Locating a crystal of a given mean nearest-neighbour distance among crystals of space group Fd-3m

Using LDA in SIESTA, we calculate the mean nearest-neighbour distance of 11 crystals of space group Fd-3m one by one until one reaches 2.6608 Å within 0.0400 Å. For every candidate, we know the mean atomic mass in advance, as the table shows.

```json
[
  {"candidate": "RbAlO2", "mean atomic mass (u)": 36},
  {"candidate": "TiW", "mean atomic mass (u)": 116},
  {"candidate": "Ti2C", "mean atomic mass (u)": 36},
  {"candidate": "Si3N4", "mean atomic mass (u)": 20},
  {"candidate": "AuPd", "mean atomic mass (u)": 152},
  {"candidate": "SiO2", "mean atomic mass (u)": 20},
  {"candidate": "LiGa", "mean atomic mass (u)": 38},
  {"candidate": "Ir", "mean atomic mass (u)": 192},
  {"candidate": "TiO2", "mean atomic mass (u)": 27},
  {"candidate": "AlAu", "mean atomic mass (u)": 112},
  {"candidate": "AlCd", "mean atomic mass (u)": 70}
]
```

Among crystals of space group Fd-3m, a higher mean atomic mass mostly goes with a larger mean nearest-neighbour distance, according to earlier results. The search uses this to pick the next candidate.

RbAlO2 comes first and gives 2.1171 Å. The value falls short, so we move to AlAu, with a higher mean atomic mass of 112 u. It returns 2.7785 Å. Since the value lies above the target, we choose a lower mean atomic mass and calculate AlCd (70 u), which gives 2.9085 Å. Against expectation from the mean atomic mass, the value for AlCd lies further from the target. We carry on with the search. Since the value lies above the target, we choose a lower mean atomic mass and calculate LiGa (38 u), which gives 2.6330 Å. That matches the target of 2.6608 Å, and the search stops after four runs.